Which of 12 crystals that contain magnesium has a maximum zone-centre phonon frequency without LO shift of 828.2 cm⁻¹, within 10.0 cm⁻¹? We calculate the maximum zone-centre phonon frequency without LO shift one candidate at a time with MACE-MPA-0 in MACE. The bulk modulus of each candidate is known from earlier calculations, as listed below.

| candidate | bulk modulus (GPa) |
|---|---|
| Mg2TiGeS6 (R3) | 61.70 |
| Mg2ZrO4 (spinel) | 131.07 |
| Mg2ZnCdTe4 (Cm) | 35.83 |
| MgSc2GeO6 (P2_1/c) | 159.94 |
| Mg2SiSnAs4 (C2) | 61.48 |
| Mg4ZnO5 (Immm) | 152.65 |
| MgZn3Cd2O6 (Cm) | 107.24 |
| Mg3HgSe2S2 (P3m1) | 49.04 |
| Mg2PCl (R3m) | 30.76 |
| MgSiO3 (R3c) | 216.14 |
| MgZnSn2O6 (Cm) | 42.45 |
| Mg4Cu4AsP3 (P-43m) | 77.83 |

Earlier results show that crystals that contain magnesium with a higher bulk modulus mostly have a higher maximum zone-centre phonon frequency without LO shift. The selection follows this trend. MgSc2GeO6 is tried first, with a maximum zone-centre phonon frequency without LO shift of 662.2 cm⁻¹. The result falls short of the target. Next is MgSiO3, with a higher bulk modulus of 216.14 GPa, which yields 823.1 cm⁻¹. This crystal fulfils the requirement, and the search is complete after two runs.